### The share of Ga replaced by Zn at which Ga2Te5 (I4/m) reaches a desired lattice parameter c

At which share of Ga replaced by Zn does the lattice parameter c of Ga2Te5 (I4/m) reach 6.926 Å, within 0.003 Å? Calculations with SevenNet-0 in SevenNet answer this. Only the settings 0, 6.25, 12.5 and 25 % are available for calculation.

Starting at 12.5 %, we get 6.956 Å. That is too high, and one run does not show which way to go, so we try 6.25 %. It gives 6.939 Å.

A linear estimate from the last two results points to about 1.5 %. We run the closest setting, 0 %, and get 6.927 Å. The value of 6.927 Å at 0 % meets the target, so we stop here, after three runs.